Our target is a shear modulus of 24.9 GPa, within 5.0 GPa, among 12 crystals of the NiAs type. The shear modulus is calculated one crystal at a time with r2SCAN in the unnamed code. We start from known values. Earlier calculations give the following formation energies:

```
candidate  formation energy (eV/atom)
AuSn                          -0.1306
CrP                           -0.4099
ZrSe                          -1.4552
InSn                           0.1109
NbC                           -0.5875
AuPb                          -0.1157
RhPb                          -0.1499
PaN                           -1.2763
SiSn                           0.4903
NiGe                          -0.2358
NiS                           -0.3691
MoP                           -0.6485
```

Among crystals of the NiAs type, a higher formation energy mostly goes with a lower shear modulus, according to earlier results. That helps us pick the next candidate.

Our first calculation, for ZrSe, gives 71.8 GPa. Above the target, so we choose PaN, whose formation energy of -1.2763 eV/atom is higher, and obtain 59.7 GPa. A straight line through the last two results puts the target at a formation energy of about -0.7618 eV/atom. Of those left, MoP comes nearest (-0.6485 eV/atom), and it gives 153.6 GPa. For MoP, the value went the wrong way despite the rule of thumb. Clearly the formation energy does not decide everything, and the search continues. Since the result is above the target, we pick SiSn, with a higher formation energy of 0.4903 eV/atom. Result: 26.5 GPa. This crystal meets the target, and we stop after four runs.